Which of 13 crystals that contain oxygen has a bulk modulus of 114 GPa, within 4 GPa? We calculate the bulk modulus one candidate at a time with MACE-MPA-0 in MACE.

For each candidate, the formation energy is already known from earlier calculations:

```
candidate             structure  formation energy (eV/atom)
MgAlInO4                    R3m                     -2.5481
Ca2SeSO6                 Pmn2_1                     -2.1546
ZnSiH2O4                     Pm                     -1.8089
Sr4TaNbAl2O12            I4/mmm                     -3.1140
LaLu3Y2O9                    Cm                     -3.6844
BeTeO4                      I-4                     -1.5513
SrSnO3         cubic perovskite                     -2.3394
SrO                    P6_3/mmc                     -2.8118
Ca2TiSnO6                P4/mmm                     -2.7216
BaSrIrO4                   I4mm                     -2.0318
Mg2ZrTiO6                    R3                     -3.1586
Y2Si2O7                    C2/m                     -3.3955
TiNbO4                   P2_1/c                     -2.8775
```

Earlier results for crystals that contain oxygen show that those with a higher formation energy mostly have a lower bulk modulus, which guides our choice among them. The first candidate is MgAlInO4, with a bulk modulus of 154 GPa. To bring the value down, the search moves to a higher formation energy and takes BaSrIrO4 (-2.0318 eV/atom), which gives 113 GPa. This is the crystal we were after, which completes the search.